### Adjusting the biaxial strain in the (0001) plane to obtain a chosen minimum optical phonon frequency for IrRu (WC type)

At which biaxial strain in the (0001) plane does the minimum optical phonon frequency of IrRu (WC type) come to 154.3 cm⁻¹, within 0.1 cm⁻¹? This question is answered here with PBE calculations in SIESTA. Only the settings -3.6, -2.4, -1.2 and 0 % were available for the runs.

A first run was made at 0 % and gave 159.8 cm⁻¹. Run one used an end setting and came out too high. That leaves settings on one side only. Next is -1.2 %, which gives 154.6 cm⁻¹. Because the last step was in the right direction but too small, -3.6 % was tried next, further along, and it gives 148.2 cm⁻¹. With the target between the results for -3.6 % and -1.2 %, the setting -2.4 %, which lies between these two, was tried next and gives 154.3 cm⁻¹. This is close enough to the target of 154.3 cm⁻¹, so the search ended after four runs.